Among 13 crystals of three elements, which one has a transverse speed of sound equal to 3.16 km/s, to within 0.09 km/s? We answer this by calculating the transverse speed of sound of candidates in turn, using PET-OMat-S in UPET 0.3.1.

Earlier calculations have provided the volume per atom for every candidate. These are collected in the following table.

| candidate | volume per atom (Å³) |
|---|---|
| W5Mo2N7 (P-6m2) | 10.316 |
| Ge5SnPb4 (Imm2) | 32.709 |
| Ga2AsP (R3m) | 22.302 |
| LiCo2O4 (Imma) | 9.442 |
| HfTi2N3 (P-3m1) | 10.361 |
| Pb4TeS3 (Pm-3m) | 29.386 |
| ZnGeN2 (R3m) | 11.949 |
| TiAl2Ag (I-4m2) | 16.459 |
| MgTiSe3 (R-3) | 22.591 |
| MgAs2P2 (P2_1/c) | 22.009 |
| TaNb3C4 (C2/m) | 11.381 |
| Co2NiRu (P-6m2) | 11.752 |
| Ta4As3P (C2) | 17.187 |

Previous results for crystals of three elements suggest that a larger volume per atom generally accompanies a lower transverse speed of sound. The choice of candidate is guided by this. For the first candidate, LiCo2O4, we obtain a transverse speed of sound of 3.46 km/s. To bring the value down, we move to Co2NiRu, whose volume per atom of 11.752 Å³ is larger. Its result is 3.21 km/s. With this result we have found the crystal sought, and the search ends.